### Which share of Ag replaced by Pt puts the transverse speed of sound of TaAg4 (I4/m) where I want it

Target for TaAg4 (I4/m): a transverse speed of sound of 2.22 km/s, within 0.01 km/s. I change the share of Ag replaced by Pt and calculate each setting with PBEsol in the unnamed plane-wave code. My runs have to be done at one of 0, 25, 50, 75 and 100 %.

Run 1 at 100 %: 2.26 km/s. My starting point was already at the end of the range, and the result there was too high. That leaves only one direction to go, so the next run was 50 %, which gave 2.22 km/s. That meets the target: 50 % gives 2.22 km/s, after two runs in total.